The task in this entry is to find the biaxial strain in the (001) plane at which the in-plane stress of Mo4Se3S5 (Pm) comes to 3.7 GPa, with a tolerance of 0.4 GPa. I use PET-MAD-S 1.6+D3(BJ) in UPET. For this question I am restricted to runs at -1.6, -0.8, +0.8 and +1.6 %.

At -0.8 % the result is -2.1 GPa.

The value so far is too low. Since more stretching needs more tensile stress, I move to +1.6 %, which gives 3.6 GPa. This meets the target of 3.7 GPa within the tolerance, so no further run is needed.